Searching among crystals that contain hafnium for a target mean nearest-neighbour distance

We have 11 crystals that contain hafnium and want one with a mean nearest-neighbour distance of 2.773 Å, give or take 0.010 Å. The mean nearest-neighbour distance is obtained from PBE+D3(BJ) calculations in VASP 6.6.1, for one candidate after another. The mean atomic mass is already known for every candidate and is listed below.

| candidate | mean atomic mass (u) |
|---|---|
| Hf3SnO8 (P-3m1) | 65 |
| HfSiTe (P4/nmm) | 111 |
| HfS2 (Pa-3) | 81 |
| ZrHf2TiS8 (C2/m) | 63 |
| HfVW2S8 (Pmm2) | 71 |
| ZrHf2Se2S4 (Cm) | 82 |
| Zr2HfSeS5 (P3m1) | 67 |
| ZrHf3S8 (C2/m) | 74 |
| ZrHf3TeSe7 (Cm) | 109 |
| HfSnCl8 (P-1) | 58 |
| HfPtTe4 (P2/m) | 147 |

In earlier results for crystals that contain hafnium, candidates with a higher mean atomic mass have mostly had a larger mean nearest-neighbour distance, which points the search in a useful direction.

For the first candidate, HfS2, the calculation gives 2.550 Å.

The value is below the target, so we turn to a crystal with a higher mean atomic mass. For ZrHf3TeSe7, at 109 u, the result is 2.675 Å.

That is too low, so next we take a crystal with a higher mean atomic mass: HfSiTe, whose mean atomic mass is 111 u. It gives 2.746 Å.

Too low. The next candidate, HfPtTe4, has a higher mean atomic mass (147 u) and gives 2.770 Å.

This is the crystal we were looking for, and the search ends here.